# The formation energy of crystals of space group Imm2 and the choice of a crystal

A formation energy of −3.021 eV/atom, within 0.100 eV/atom, is sought among 10 crystals of space group Imm2, calculating the candidates one by one with PBEsol in SIESTA 5.4.2. For each candidate the volume per atom is known from earlier calculations and appears in the following table.

| candidate | volume per atom (Å³) |
|---|---|
| Ga2BAs2P | 18.76 |
| Ge9Sn | 24.56 |
| SiGe | 21.65 |
| Cu2GeSe3 | 22.02 |
| Na3LiAgBr2Cl3 | 22.17 |
| AlGa2As2P | 22.30 |
| YAl2InO6 | 10.11 |
| AlW2Mo2S8 | 17.38 |
| NbAlO4 | 16.80 |
| YScAl2O6 | 9.83 |

The choice is guided by earlier results for crystals of space group Imm2, in which the formation energy is mostly higher where the volume per atom is larger. The search starts with YScAl2O6, which gives −3.436 eV/atom. Since the result is too low, YAl2InO6 is taken next, with its larger volume per atom of 10.11 Å³. It gives −2.998 eV/atom. This crystal is therefore the one sought, found after two runs.